# Screening crystals of four elements for a target effective electron mass

We sought which of 8 crystals of four elements has an effective electron mass of 0.08 mₑ, within 0.02 mₑ, calculating the effective electron mass one candidate at a time with PBE+D3 in PySCF 2.15.1. The crystal structures used in these calculations had previously been relaxed at the PBE level. For each candidate, the table below gives the band gap obtained in earlier calculations.

| candidate | structure | band gap (eV) |
|---|---|---|
| Cd3HgSe2S2 | Pm | 0.325 |
| K2Si2Pb2O7 | P-3 | 2.942 |
| Cd4Te2SeS | Pm | 0.334 |
| Cs2InAuCl6 | Pmn2_1 | 0.928 |
| SrCaSn2O6 | Fm-3m | 0.917 |
| Zn4Te2SeS | Pm | 0.369 |
| Bi2Sb2Te3Se3 | Cm | 0.633 |
| Cd3HgSeS3 | Pm | 0.451 |

Earlier results for crystals of four elements show that those with a larger band gap mostly have a larger effective electron mass. This guides the choice among the candidates.

We began with Bi2Sb2Te3Se3, whose effective electron mass comes out as 0.14 mₑ. The value lies above the target, and the next candidate, Cd3HgSeS3, has a smaller band gap of 0.451 eV. It yields 0.06 mₑ. This crystal is therefore the one that was looked for, and the search ends after two runs.